To find which of 11 crystals that contain nitrogen came to a band gap of 1.4 eV, within 0.2 eV, candidates were calculated singly in GPAW with GLLB-SC. Before these calculations, all structures had been relaxed with LDA.

For all candidates, the mean atomic mass was known beforehand:

| candidate | structure | mean atomic mass (u) |
|---|---|---|
| GaAlN2 | P3m1 | 31.18 |
| Mg4SiGe3N8 | P1 | 28.45 |
| Zn4Si3GeN8 | P1 | 33.15 |
| GaInN2 | Pmc2_1 | 53.14 |
| Ge2SiN4 | Pm | 32.77 |
| GaAlN2 | Pmc2_1 | 31.18 |
| GaInN2 | Pmn2_1 | 53.14 |
| SiGeN2O | Cm | 28.95 |
| MgGeN2 | Pna2_1 | 31.24 |
| InAlN2 | Pmn2_1 | 42.45 |
| Ge3N4 | P6_3/m | 39.13 |

The search was guided by a trend seen earlier for crystals that contain nitrogen: where the mean atomic mass was higher, the band gap was mostly smaller.

The calculation for Ge2SiN4, the starting candidate, gave 5.0 eV. The result was too high, so a crystal with a higher mean atomic mass was taken next: GaInN2 (Pmc2_1), whose mean atomic mass is 53.14 u. It gave 1.5 eV. The search ended here, since this was the crystal that had been sought.